**Matching a wanted density of states near the Fermi level within crystals of space group P2/m**

Among 11 crystals of space group P2/m, one with a density of states near the Fermi level of 0.394 states/eV per atom, within 0.030 states/eV per atom, is sought. Calculations use WC in GPAW, for one candidate at a time. The geometries come from an earlier relaxation with PBEsol.

For all candidates, the mean atomic mass is known in advance. It is given below.

| candidate | mean atomic mass (u) |
|---|---|
| Co4PdPt2Rh | 104 |
| MnFePd3Pt3 | 127 |
| TaW2Mo | 161 |
| Cu3AuSn4 | 108 |
| In2Au3Pd2Sn3 | 139 |
| Co3Ni | 59 |
| MnFe2Ni3 | 57 |
| Co2CuAg3 | 84 |
| Co4PdPt2Ir | 116 |
| CdAuPdPt | 153 |
| MnFeNi3Pd3 | 76 |

Earlier results for crystals of space group P2/m show that those with a higher mean atomic mass mostly have a lower density of states near the Fermi level. This guides the choice of candidate. Co4PdPt2Rh is calculated first. It gives 1.108 states/eV per atom. Since the result is too high, TaW2Mo comes next. Its mean atomic mass of 161 u is higher. The calculation gives 0.376 states/eV per atom. This is the crystal that was looked for. The search took two runs.